We want the biaxial strain in the plane normal to [001] at which SiS2 (Ibam) has a volume per atom of 26.13 Å³, give or take 0.20 Å³. To find it we run r2SCAN calculations with the unnamed code. Now, runs can be done at -3.58, -0.89, 0, +1.08, +1.59, +2.39 and +3.54 %, but not at any other setting.

The first run is at 0 %, and it comes out at 26.53 Å³.

The value so far is too high, and since stretching a crystal usually gives it more volume, the next setting to try is -0.89 %, which gives 26.06 Å³.

So we have hit the target of 26.13 Å³ within the tolerance, and it took two runs in total.